Searching crystals of space group Pmmm for a wanted bulk modulus

We search 15 crystals of space group Pmmm for a bulk modulus of 91.4 GPa, within 8.0 GPa, and calculate the bulk modulus for one candidate at a time with HSE06 in the unnamed plane-wave code.

The table below lists the formation energy for each candidate, taken from earlier calculations.

| candidate | formation energy (eV/atom) |
|---|---|
| Al5Ru | -0.304 |
| Ta3MoC4 | -0.512 |
| Al4CoNi2Cu | -0.509 |
| Al5Cu | -0.028 |
| VNi4Mo | -0.035 |
| Al4CoNi2Ir | -0.747 |
| AlNiCuIr | -0.447 |
| VPdPt | -0.502 |
| HfTa3C4 | -0.838 |
| ZrTa3C4 | -0.828 |
| InNiCuPd | -0.304 |
| Al4CoNi2Rh | -0.781 |
| NiCuPd4Sn2 | -0.489 |
| NiCuPdSb | -0.248 |
| NiCuPdSn | -0.316 |

To choose the next candidate, I rely on earlier results for crystals of space group Pmmm: those with a higher formation energy mostly have a lower bulk modulus.

1. Our first calculation treats HfTa3C4 and gives a bulk modulus of 324.1 GPa.
2. Because the result is too high, we move to a higher formation energy and choose VNi4Mo (-0.035 eV/atom). Its result is 247.2 GPa.
3. To bring the result down, we look for a crystal with a higher formation energy. Al5Cu, at -0.028 eV/atom, gives 90.0 GPa.

This matches 91.4 GPa within the tolerance, so the search ends here after three runs.